The target is a change in volume per atom of −5.16 % for MgO (P6_3/mmc), to within 0.30 %. The setting varied is pressure, and each run uses PBEsol in the unnamed code. Runs exist for 4, 8, 12 and 16 GPa only.

The first run, at 16 GPa, gives −9.54 %. Too low a value at the very first setting, which lies at one end of the range, leaves settings on one side only. Of these, 12 GPa is tried next and gives −7.55 %. On a straight line through the previous two results the target falls at about 7.2 GPa. Running at 8 GPa, the nearest setting, gives −5.35 %. With that, the result lies within the tolerance, and the search stops after three runs.